**Selecting crystals of space group I4/mmm by formation energy**

Among 12 crystals of space group I4/mmm, the target is a formation energy of -0.9006 eV/atom to within 0.0600 eV/atom. Calculations use LDA in VASP 6.6.1 and treat one candidate at a time.

The table below lists the mean nearest-neighbour distance of every candidate, taken from earlier calculations.

| candidate | mean nearest-neighbour distance (Å) |
|---|---|
| NbMo2 | 2.7176 |
| PtRh3 | 2.6800 |
| KCu2BN2 | 1.8300 |
| Na2Ta2S5O | 2.4196 |
| Zn5Te2S3 | 2.4420 |
| Al3Mo | 2.6520 |
| CdBi2 | 3.2524 |
| Sr4Ti2NbSnO12 | 2.0983 |
| Ti2MoCN2 | 2.0967 |
| LiPt8 | 2.6739 |
| Ge2SnTeSe2 | 2.7466 |
| Ta3Cu4 | 2.5600 |

Within crystals of space group I4/mmm, earlier results link a larger mean nearest-neighbour distance to a higher formation energy in most cases. Candidates are chosen with this in mind. For Zn5Te2S3, the first candidate, the formation energy comes out at -0.3908 eV/atom. Too high. Next is Ti2MoCN2, whose mean nearest-neighbour distance is smaller at 2.0967 Å. Result: -1.4039 eV/atom. Linear estimate from the last two results: a mean nearest-neighbour distance of about 2.2682 Å. Nearest remaining candidate: Na2Ta2S5O (2.4196 Å). Result: -1.2618 eV/atom. After three runs, the search ends without a match. The results and the guiding rule place the required mean nearest-neighbour distance between 2.4196 Å and 2.4420 Å, but no untried candidate falls in that interval. The nearest value came from Na2Ta2S5O, with -1.2618 eV/atom.